At which thickness of a film with (110) faces does the ionisation energy of ZnTe (zinc blende) reach 6.14 eV, within 0.01 eV? I ran PBE0@PBE calculations in GPAW to find out. Structures: relaxed earlier with PBE, then used as they were. The settings we could run are 6.6, 8.7, 10.9 and 13.1 Å. Nothing in between was computed.

Starting point 10.9 Å, result 6.10 eV. The value is below the target, but one run says nothing about the slope. A second run at 13.1 Å gives 6.09 eV. Moving away from the target means turning back. At 8.7 Å the result is 6.14 eV. That meets the target of 6.14 eV within the tolerance. The search is finished.